**Search over biaxial strain in the (111) plane for a target volume per atom in FeNi2S4 (spinel)**

For FeNi2S4 (spinel), we searched for the biaxial strain in the (111) plane at which the volume per atom equals 14.87 Å³ to within 0.01 Å³, using CHGNet 0.3.0 as implemented in the chgnet package. The setting can take only the values -1.5, -0.75, 0, +0.75 and +1.5 %, and no other values were available for the calculations.

At 0 %, the first calculation yields 14.73 Å³.
At this point the value is too low. It is known that stretching a crystal usually gives it more volume. Following this, we chose +0.75 %, which gives 14.80 Å³.
Fitting a straight line to the last two points gives an estimate of about +1.50 %. The next run is at the nearest available setting, +1.5 %, and gives 14.87 Å³.
This value is close enough to the target of 14.87 Å³, and no further runs are needed.